### Si3C5 (P-43m): biaxial strain in the (001) plane required for a target minimum direct gap

At what biaxial strain in the (001) plane does the minimum direct gap of Si3C5 (P-43m) come to 1.15 eV, within 0.01 eV? This is settled by calculations with PBE in GPAW 26.7.0. Calculations are available only at -2.25, -1.5, -0.75 and 0 %.

At 0 %, the first run yields 1.40 eV. The value from the first run, made at an extreme setting, exceeds the target. With the search thus confined to one side, -0.75 % follows and gives 1.32 eV. By a linear estimate from the last two runs, the target lies at about -2.34 %. The nearest setting, -2.25 %, yields 1.15 eV. This falls within the tolerance, which concludes the search.

Each run described above appears in the table below, in the order carried out.

```
strain (%)  minimum direct gap (eV)
0                              1.40
-0.75                          1.32
-2.25                          1.15
```